## Screening crystals that contain aluminium for a chosen mean nearest-neighbour distance

The question is which of 10 crystals that contain aluminium has a mean nearest-neighbour distance of 2.6643 Å, within 0.0300 Å. The mean nearest-neighbour distance is calculated with r2SCAN in VASP 6.6.1, one candidate at a time.

The mean atomic mass of each candidate is already known and is listed below.

| candidate | mean atomic mass (u) |
|---|---|
| Al3GaSbAs3 (R3m) | 62 |
| Sc4AlIn2N7 (I4mm) | 38 |
| KAlSnO4 (P31c) | 36 |
| AlInO3 (P6_3/mmc) | 38 |
| AlHgNO (Pmma) | 64 |
| Al2SeS2 (Imm2) | 39 |
| Al2GaInSb4 (Cm) | 91 |
| TaAl2Pt (I4/mmm) | 107 |
| NbAlPb2O6 (Fm-3m) | 63 |
| Al2CuAg (Pmm2) | 56 |

For crystals that contain aluminium, earlier results show that a higher mean atomic mass mostly goes with a larger mean nearest-neighbour distance, and this guides the choice.

1. Starting with Al2SeS2, the result is 2.3003 Å.
2. This result is too low, so a crystal with a higher mean atomic mass is taken next: NbAlPb2O6, with a mean atomic mass of 63 u. It gives 2.1036 Å.
3. For NbAlPb2O6, the result departs from the target despite the rule of thumb. The mean atomic mass is evidently not the only factor, and the search proceeds. Since the result is too low, TaAl2Pt is taken next, with its higher mean atomic mass of 107 u. It gives 2.7979 Å.
4. A linear estimate from the last two results places the target near a mean atomic mass of 99 u. The closest remaining candidate is Al2GaInSb4 (91 u), which gives 2.6815 Å.

The crystal sought is thus found, its value meeting the target of 2.6643 Å within the tolerance.